### Finding the biaxial strain in the (010) plane at which Sc3TaO7 (C222_1) reaches a target density

Target: a density of 5.581 g/cm³ for Sc3TaO7 (C222_1), within 0.010 g/cm³. Setting to vary: biaxial strain in the (010) plane. Each value is calculated with MACE-MPA-0+D3(BJ) in MACE. Runs are possible only at -0.8, 0, +0.8 and +1.6 %.

First run: 0 %. Result: 5.508 g/cm³. The value so far is too low. Since stretching a crystal usually lowers its density, the next setting is -0.8 %. It gives 5.576 g/cm³. This meets the target of 5.581 g/cm³. The search took two runs.